The question is which of 9 copper-doped crystals that contain nitrogen has a maximum gap near the Fermi level of 4.7 eV. A tolerance of 0.1 eV is allowed. Each candidate is calculated one at a time with r2SCAN in the unnamed plane-wave code.

The table gives the change in volume per atom for each candidate. These values come from earlier calculations.

| candidate | crystal structure | defect | change in volume (%) |
|---|---|---|---|
| Hf3N4 | I-43d | Cu-doped, cell of 28 atoms | 0.13 |
| ZnSiN2 | Pna2_1 | Cu-doped, cell of 32 atoms | −0.14 |
| Ba2ZnAsN | P2_1/m | Cu-doped, cell of 40 atoms | −0.29 |
| Zn3N2 | Ia-3 | Cu-doped, cell of 40 atoms | −0.02 |
| BN | wurtzite | Cu-doped, cell of 48 atoms | 3.13 |
| Ge3N4 | P6_3/m | Cu-doped, cell of 42 atoms | 0.62 |
| GaN | zinc blende | Cu-doped, cell of 32 atoms | 0.03 |
| ZnGeN2 | Pna2_1 | Cu-doped, cell of 32 atoms | −0.16 |
| Mg2InSbN4 | Pmn2_1 | Cu-doped, cell of 32 atoms | −0.39 |

Among copper-doped crystals that contain nitrogen, a larger change in volume per atom mostly goes with a larger maximum gap near the Fermi level. Earlier results show this. We use it to pick the next candidate.

The first candidate is Cu-doped ZnGeN2. Its maximum gap near the Fermi level comes out as 1.4 eV. The result lies below the target. So we move to a larger change in volume per atom. Cu-doped BN, with 3.13 %, gives 4.7 eV. This crystal fits. The search is complete after two runs.